The biaxial strain in the (0001) plane at which TaWTe2Se2 (P3m1) reaches the wanted mean nearest-neighbour distance

Our aim was to tune the biaxial strain in the (0001) plane until the mean nearest-neighbour distance of TaWTe2Se2 (P3m1) came within 0.001 Å of 2.646 Å. All runs were done in VASP 6.6.1 with PBE+D3(BJ). Only the settings -1.5, -0.75, 0, +0.75 and +1.5 % were possible for the runs.

At 0 %, the result is 2.650 Å.

Since stretching a crystal usually moves its atoms apart and our value was too high, it made sense to try -1.5 % next. That run gave 2.646 Å.

We stopped here, since this result is within the tolerance. In total the search took two runs.